Calculations with PET-OMat-S in UPET are used to find the biaxial strain in the (0001) plane for which GeSn (P3m1) attains an in-plane stress of −1.09 GPa, to within 0.20 GPa. The settings considered here are restricted to -2.4, -1.2, +1.2 and +2.4 %.

The search is begun at +2.4 %, where 2.16 GPa is found.

It is known that more stretching needs more tensile stress. With the current value too high, the calculation was therefore repeated at −1.2 %, which yielded −1.19 GPa. With −1.19 GPa at −1.2 %, the target is met within the tolerance.